Using PBE+D3(BJ) in VASP, I vary the biaxial strain in the (0001) plane until the volume per atom of Ga2In2Se3S (P3m1) is 25.921 Å³ to within 0.030 Å³. For this, I am restricted to runs at -1.5, -1, -0.5 and 0 %.

Starting at 0 %, I get 26.091 Å³.

So far the result is too high. I know that stretching a crystal usually gives it more volume, so the next setting to try was -0.5 %. It gave 25.904 Å³. That matches 25.921 Å³ within tolerance. Done.